Calculations with HSE06@PBE in GPAW are used to find the pressure at which the band gap of TlPbI2Br (Pmmm) equals 1.37 eV to within 0.03 eV. All structures were first relaxed with r2SCAN and then used as input. Runs can only be made at the following settings: 0, 0.5, 1, 1.5 and 2 GPa.

A first run at 0 GPa gives a value of 1.52 eV. Setting 0.5 GPa was chosen next. The first run, at the end of the available range, had given a value above the target, which leaves only settings on one side. The run with 0.5 GPa gives 1.36 eV. This is within tolerance of the target, and the search ends. Interpolation gives approximately 0.469 GPa for an exact value of 1.37 eV.